Setting the lattice parameter c of Ga5Te3S2 (I4/mmm) by pressure

At which pressure does the lattice parameter c of Ga5Te3S2 (I4/mmm) come to 27.5464 Å, within 0.0400 Å? Calculations with PBE+D3(BJ) in VASP 6.6.1 answer this. The accessible settings are limited to 0, 1, 2 and 4 GPa.

The search starts at 0 GPa, which gives 28.3466 Å. Value so far: too high. Known behaviour: pressure usually shortens the lattice parameters. Next setting: 1 GPa, result 28.0777 Å. The step was too small. Going further, to 4 GPa, gives 27.5401 Å. This is within tolerance of the target, and the search ends.

All runs described above are listed below in the order in which they were made.

```
pressure (GPa),c (Å)
0,28.3466
1,28.0777
4,27.5401
```